Our target is a lattice parameter b of 8.16 Å for LaScSi2O7 (C2), within 0.04 Å, and the setting to vary is the pressure. Each run is a PBEsol calculation in GPAW. The choice is limited, as the calculations can be carried out only at 0, 4, 8, 12 and 16 GPa.

The first run, at 16 GPa, gives 7.90 Å. At this point the value is too low. It is well established that pressure usually shortens the lattice parameters, so 8 GPa is the sensible next step. It gives 8.42 Å. Drawing a straight line through the two most recent results puts the target near 12.0 GPa. We run at 12 GPa, the closest setting on offer, and get 8.17 Å. That is within the tolerance, so the search stops here.